**Setting the mean nearest-neighbour distance of CdPbS2 (Cm) by variation of pressure**

The pressure giving a mean nearest-neighbour distance of 2.6897 Å ± 0.0004 Å for CdPbS2 (Cm) is sought. Runs are made with rev-vdW-DF2 in VASP 6.6.1. Calculations can be carried out at 0, 0.5, 1 and 1.5 GPa and at no other settings.

The search begins at 0 GPa, which gives 2.6918 Å. Result so far: too high. It is known that pressure usually brings the atoms closer together. Accordingly, 0.5 GPa was run next and gave 2.6895 Å.

The result lies within the tolerance of the target, so the search was ended after two runs. The interpolated setting for 2.6897 Å is about 0.457 GPa.